This section determines the biaxial strain in the (001) plane at which the volume per atom of CeCu2Ge2 (I4/mmm) reaches 17.743 Å³, within 0.020 Å³, using PET-OMat-S calculations in UPET. Runs can be carried out at 0, +0.75, +1.5 and +2.25 %, and at no other setting.

At 0 %, the initial run gives 17.610 Å³. Physical reasoning fixes the next step. The present value is too low, and stretching a crystal usually gives it more volume, so the search continues with +0.75 %, giving 17.741 Å³. This value lies within the tolerance of the target, so the search stops here.